For SrZrC2I2 (Cm), the biaxial strain in the (001) plane was varied to bring the density to 5.404 g/cm³, within 0.009 g/cm³. Each run was an LDA calculation in SIESTA 5.4.2. Because runs were possible at 0, +0.8, +1.6 and +2.4 % only, the search was restricted to this set of settings.

The first run, at 0 %, gave 5.462 g/cm³. At this point the value was too high. From physics, stretching a crystal usually lowers its density. Following this, +0.8 % was run next and gave 5.402 g/cm³. The result was within the tolerance, and the search ended here after two runs. Interpolating between the runs, exactly 5.404 g/cm³ would have been reached at about +0.773 %.